Which of 14 crystals of space group C2/m that contain oxygen has a minimum direct gap of 4.56 eV, within 0.10 eV? The minimum direct gap is calculated for one candidate at a time with HSE06@PBE in GPAW 26.7.0. The structures used here are those obtained from an earlier relaxation with PBE.

Known values of mean atomic mass for the candidates are listed in the following table.

<table>
<tr><th>candidate</th><th>mean atomic mass (u)</th></tr>
<tr><td>LiHf2BiO6</td><td>67</td></tr>
<tr><td>Mg3ZnO4</td><td>25</td></tr>
<tr><td>Al2Ga2SiO8</td><td>27</td></tr>
<tr><td>Hf3GeO8</td><td>61</td></tr>
<tr><td>Bi4PClO4</td><td>97</td></tr>
<tr><td>Ca2SnTeO6</td><td>42</td></tr>
<tr><td>Ba2TaBiO6</td><td>76</td></tr>
<tr><td>LuAlSi2O7</td><td>34</td></tr>
<tr><td>Ba2LaNbO6</td><td>60</td></tr>
<tr><td>Mg2As2O7</td><td>28</td></tr>
<tr><td>Ta2Zn2O7</td><td>55</td></tr>
<tr><td>Hf3SiO8</td><td>58</td></tr>
<tr><td>NaLi3C2O6</td><td>14</td></tr>
<tr><td>Si3SnO8</td><td>28</td></tr>
</table>

Among crystals of space group C2/m that contain oxygen, a higher mean atomic mass has in earlier results mostly gone together with a smaller minimum direct gap. The search makes use of this tendency.

For the first candidate, Bi4PClO4, the minimum direct gap comes out as 1.00 eV. The value lies below the target. Moving to a lower mean atomic mass, the next choice is LuAlSi2O7 (mean atomic mass: 34 u), with the result 6.67 eV. Drawing a straight line through the last two points gives a mean atomic mass of approximately 57 u. Among the candidates not yet calculated, Hf3SiO8 (58 u) is nearest, and it gives 4.52 eV. With this result inside the tolerance, the crystal is identified and the search stops.